## Tuning the mean nearest-neighbour distance of MgBe3Ge4P8 (C2) by biaxial strain in the (001) plane

The biaxial strain in the (001) plane required for MgBe3Ge4P8 (C2) to have a mean nearest-neighbour distance of 2.212 Å, within a tolerance of 0.001 Å, is found through a series of PBEsol calculations in VASP. Calculations are available only at the settings -2.25, -1.5, -0.75 and 0 %.

The search begins at 0 %, where the result is 2.221 Å. The value obtained so far is too high. Since stretching a crystal usually moves its atoms apart, the next run uses -0.75 %, which gives 2.213 Å. This value lies within the tolerance of the target, so the search stops here.